The task was to find the share of Te replaced by Se at which the lattice parameter a of MgZnTe2 (P3m1) reached 4.26 Å, within 0.03 Å. This was answered with calculations using PBEsol in VASP 6.6.1. Runs were limited to 0, 16.7, 66.7, 83.3 and 100 %, and the answer was sought among these settings only.

Starting at 100 %, the calculation returned 4.09 Å. The first result, obtained at the end of the available range, was too low. Only one direction was left to search, and 83.3 % was tried next. It gave 4.14 Å. The last two runs, joined by a straight line, pointed to about 43 %. The next run was therefore made at 66.7 %, the nearest available setting, and gave 4.19 Å. Since the last step had not gone far enough, the next run was at 16.7 %. The result was 4.34 Å. The target of 4.26 Å lay between the results for 16.7 % and 66.7 %, but neither came within the tolerance. The closest was 66.7 %, with 4.19 Å. A straight line between the two results reached the target at about 43 %.